Calculations with PBEsol in VASP are made, candidate by candidate, to find which of 17 crystals that contain tantalum reaches a formation energy of -0.81 eV/atom within 0.10 eV/atom.

Values of mean nearest-neighbour distance from earlier calculations are available for all candidates. They are given below.

```
candidate     structure  mean nearest-neighbour distance (Å)
TaMo3              Immm                               2.7219
Ta2Ag3           I4/mmm                               2.8222
Zr3Ta2C5          P-6m2                               2.2921
TiTaAl3Ni3          R3m                               2.4733
Ta4Fe4BiSb3       P-43m                               2.5534
LiTa2SbN4         I-4m2                               2.2037
Ca3LaTa3O12         R3m                               2.0293
HfTaO4           P4/mmm                               2.1502
Ta2NbB6            R-3m                               1.9968
TaCo6W            P-6m2                               2.4524
Ta2CuRu          I4/mmm                               2.7456
TaGaNi3Cu3         Pmmm                               2.4878
TaNb2PO10           P-4                               1.7208
TaWSi3Ge           Amm2                               2.6490
TaInO2             R-3m                               2.3226
TaCo3        Cu3Au type                               2.5371
TaNb7C4N4            C2                               2.2200
```

A trend is known from earlier results for crystals that contain tantalum: a larger mean nearest-neighbour distance mostly goes with a higher formation energy. It is applied here to guide the choice.

The first candidate is TaMo3, with a calculated formation energy of -0.12 eV/atom. As the last value lies above the target, TaCo3, with a smaller mean nearest-neighbour distance of 2.5371 Å, follows. It yields -0.27 eV/atom. From a straight line through the two most recent points, a mean nearest-neighbour distance of about 1.8718 Å is expected to meet the target. Among those left, Ta2NbB6 (1.9968 Å) is nearest, and its result is -0.74 eV/atom. This result is close enough to -0.81 eV/atom, and the crystal is taken as the one sought. In total, three runs were made.